Among 14 crystals that contain nitrogen, a crystal with a shear modulus of 43 GPa, to within 6 GPa, was sought. Candidates were calculated one after another with PET-OMat-S, using UPET. For each candidate, the volume per atom obtained in earlier calculations is listed in the table that follows.

| candidate | volume per atom (Å³) |
|---|---|
| Zr2Hf3CrN6 (P2/m) | 11.38 |
| Ti2Nb3CrN6 (P3m1) | 10.17 |
| HfSi4GeN8 (P1) | 10.91 |
| Y5GaN6 (P-6m2) | 16.50 |
| Al4As2PN (R3m) | 19.35 |
| GaN (P6_3/mmc) | 11.62 |
| Ta2WMo3C3N3 (P31m) | 10.42 |
| MoN (NiAs type) | 10.04 |
| Ti4Cr2CN (P-3m1) | 12.76 |
| Ga2InSbN2 (I-4m2) | 18.45 |
| Cr2WMoN4 (Cm) | 9.23 |
| Al2In3Sb4N (R3m) | 29.73 |
| Ti4NbN5 (R-3m) | 9.89 |
| YNbN2 (P6_3/mmc) | 12.33 |

Earlier work on crystals that contain nitrogen had shown a general tendency for a larger volume per atom to accompany a lower shear modulus, and the search followed this tendency.

Zr2Hf3CrN6 was calculated first, and its shear modulus was found to be 129 GPa.

To lower the result, a candidate with a larger volume per atom was selected, namely Al4As2PN (19.35 Å³). It gave 31 GPa.

A straight line through the last two results put the target at a volume per atom of about 18.37 Å³. Of the candidates left, Ga2InSbN2 came nearest, at 18.45 Å³, and it gave 17 GPa.

For Ga2InSbN2, the result moved in the wrong direction, so the volume per atom alone did not determine the outcome. As the value fell short of the target, the next candidate was Y5GaN6, whose volume per atom was smaller at 16.50 Å³. The result was 47 GPa.

This crystal satisfied the requirement of 43 GPa, and the search closed after four runs.